### Finding the biaxial strain in the (100) plane that gives Ga2AsP (P-4m2) a target density

Using r2SCAN in the unnamed plane-wave code, we looked for the biaxial strain in the (100) plane at which the density of Ga2AsP (P-4m2) equals 4.696 g/cm³ to within 0.007 g/cm³. The calculations can only be carried out at -0.5, 0, +0.5 and +1 %, so the answer has to come from among these settings.

The search begins at +0.5 %, where the value is 4.711 g/cm³. Our current value is too high. Physics points the way here: stretching a crystal usually lowers its density. Following that, we moved to +1 % and obtained 4.675 g/cm³. No available setting gives a result within the tolerance. The target, 4.696 g/cm³, falls between what +0.5 % and +1 % produce, and these two are neighbours in the range. Of them, +0.5 % comes closest at 4.711 g/cm³. Interpolating linearly between the two results puts the target at roughly +0.71 %.